**Share of Ni replaced by Pd as a route to a target lattice parameter a in FeNi3 (Cu3Au type)**

To find the share of Ni replaced by Pd that brings the lattice parameter a of FeNi3 (Cu3Au type) to 3.80 Å within 0.01 Å, runs with EAM in LAMMPS 22 Jul 2025 are made at several settings. Runs could be performed at 0, 16.7, 83.3 and 100 % and at no other settings.

Starting at 100 %, the value obtained is 3.83 Å. With the first run placed at the extreme end of the range and its result too high, the search could only move in one direction. 83.3 % was therefore tried next, giving 3.80 Å. Since this is within the tolerance of the target value, the search was complete after two runs.